**Finding the biaxial strain in the (0001) plane that gives Ta8NiC4S8 (R-3m) a chosen volume per atom**

Goal: find the biaxial strain in the (0001) plane at which the volume per atom of Ta8NiC4S8 (R-3m) equals 15.14 Å³ to within 0.02 Å³. Method: PET-OMat-S calculations in UPET. Only the following settings can be used in a run: -0.5, 0, +0.5 and +1 %.

Starting at 0 %, the calculation gives 15.26 Å³. The next run uses -0.5 % and gives 15.15 Å³. This choice follows from two facts: the value so far is too high, and stretching a crystal usually gives it more volume. No further runs are needed, because this value is within the tolerance. In total, the search took two runs.